Out of 9 iridium-doped crystals, we want the one with a substitution energy of 10.2 eV, give or take 0.4 eV. Each candidate gets its own HSE06 run in the unnamed plane-wave code.

We already know the distance to the site's neighbours of each candidate from earlier calculations. Here they are.

```
candidate    crystal structure                      defect  mean distance to neighbours (Å)
AlFeCo2                Heusler  Ir-doped, cell of 32 atoms                             2.53
Ru                         hcp  Ir-doped, cell of 36 atoms                             2.66
Si2N2O                  Cmc2_1  Ir-doped, cell of 60 atoms                             1.93
SiO2                    P3_221  Ir-doped, cell of 27 atoms                             1.88
Si3N4                   P6_3/m  Ir-doped, cell of 42 atoms                             1.96
Al6CoRh2Ru3               Cmmm  Ir-doped, cell of 48 atoms                             2.59
AlPt                     P2_13  Ir-doped, cell of 32 atoms                             2.58
TaNO                      C2/m  Ir-doped, cell of 36 atoms                             2.00
TaAlCo2                Heusler  Ir-doped, cell of 32 atoms                             2.63
```

Earlier results on iridium-doped crystals tell us something. Distances to the site's neighbours and substitution energies mostly move in opposite directions there. A larger distance to the site's neighbours points to a lower substitution energy. That guides the search.

For Ir-doped AlPt, the substitution energy is 0.8 eV. That's our starting point.

Too low. So next we want a smaller distance to the site's neighbours. That's Ir-doped Si2N2O, at 1.93 Å. It gives 8.4 eV.

That's below the target. We go for a smaller distance to the site's neighbours: Ir-doped SiO2, with 1.88 Å. Result: 10.1 eV.

That is within the tolerance of the target. So we have found it, after three runs.